We look for the pressure that gives K4PbO4 (P-1) a lattice parameter b of 6.5443 Å, within 0.0040 Å. Each run is an r2SCAN calculation in VASP 6.6.1. Runs were possible at a fixed set of settings only. These were 0, 0.5, 1 and 1.5 GPa.

At 0 GPa, the calculation gives 6.5927 Å.

The current value is too high. Here the physics helps, since pressure usually shortens the lattice parameters. The next setting is therefore 1 GPa. It gives 6.5426 Å.

That is within the tolerance, and the search ends.

The runs suggest, by interpolation, that 6.5443 Å itself is reached at about 0.966 GPa.